Aim of these runs: find the biaxial strain in the (010) plane at which the volume per atom of Fe3RuW2 (Ama2) comes to 12.57 Å³ within 0.01 Å³. Method: PBEsol, program: VASP. My calculations are restricted to -1, -0.5, 0 and +0.5 %, so the answer has to come from those runs.

Run 1, at 0 %, gives 12.49 Å³. Stretching a crystal usually gives it more volume. With the current value too low, that points me to +0.5 %, and the run there gives 12.57 Å³. The run at +0.5 % gives 12.57 Å³, which meets the target. I stop here after two runs.